Searching crystals that contain magnesium for a target shear modulus

We search 12 crystals that contain magnesium for one with a shear modulus of 20.11 GPa within 1.00 GPa, calculating the shear modulus with SevenNet-l3i5 in SevenNet for one candidate at a time. Earlier calculations provide the mean nearest-neighbour distance for every candidate, as the following table shows.

```
candidate	mean nearest-neighbour distance (Å)
Mg4SiGeO8 (P3m1)	1.823
Mg2Zn5SeS6 (R3m)	2.385
MgZnO2 (Pmn2_1)	1.993
YMg4NbO8 (I-4)	1.926
Mg2Zn2CdO5 (R3m)	2.012
Mg2Bi (I4/mmm)	3.222
Mg7Te2Se2S3 (Imm2)	2.553
MgZn2CuO4 (P3m1)	1.984
Mg4AsCl5 (P-62m)	2.533
MgZnCdS3 (Cmc2_1)	2.431
MgHg3Se2S2 (R3m)	2.614
MgZn4Se5 (R3m)	2.492
```

For crystals that contain magnesium, earlier results link a larger mean nearest-neighbour distance to a lower shear modulus in most cases, which directs the search.

A first calculation for Mg2Bi gives 8.91 GPa.

Since the result is too low, the next candidate has a smaller mean nearest-neighbour distance. For Mg7Te2Se2S3 (2.553 Å), we obtain 17.40 GPa.

The last two results place the target at a mean nearest-neighbour distance of about 2.339 Å on a straight line. Nearest among the remaining crystals is Mg2Zn5SeS6 (2.385 Å), which gave 24.34 GPa.

A linear estimate from the last two points suggests a mean nearest-neighbour distance near 2.487 Å. The closest remaining candidate is MgZn4Se5, at 2.492 Å, giving 18.72 GPa.

The straight line through the last two results meets the target at a mean nearest-neighbour distance of about 2.466 Å, so MgZnCdS3, with 2.431 Å, comes next. It gives 19.73 GPa.

This crystal therefore matches the target of 20.11 GPa, and the search stops after five runs.